At what pressure does the mean nearest-neighbour distance of Sc2GeTe2Se2 (R-3m) come to 2.651 Å, within a tolerance of 0.001 Å? Calculations with PBE+D3(BJ) in VASP are used to find out. Calculations for this entry are available only at 0, 1, 2, 3 and 4 GPa.

Starting at 0 GPa, the calculation gives 2.670 Å.

So far the result is too high. It is known that pressure usually brings the atoms closer together, so 1 GPa is the natural next step, and it gives 2.663 Å.

A straight line through the last two runs reaches the target at about 2.7 GPa. The nearest available setting is 3 GPa, which gives 2.651 Å.

The answer is therefore 3 GPa, with a value of 2.651 Å, reached in three runs.